Target: a lattice parameter b of 6.802 Å ± 0.010 Å for MnCdCl4 (single layer), by adjusting the share of Cl replaced by Br. Calculations: PET-OMat-S, UPET. Settings available for runs: 0, 25, 50, 75 and 100 %. Intermediate values are not covered.

A first run at 25 % yields 6.710 Å. This falls short of the target. A run at 0 % is needed to see which way to go, and it yields 6.622 Å. A straight line through the last two runs reaches the target at about 51 %. The nearest available setting is 50 %, which gives 6.800 Å. The result lies within the tolerance, and the search ends after three runs.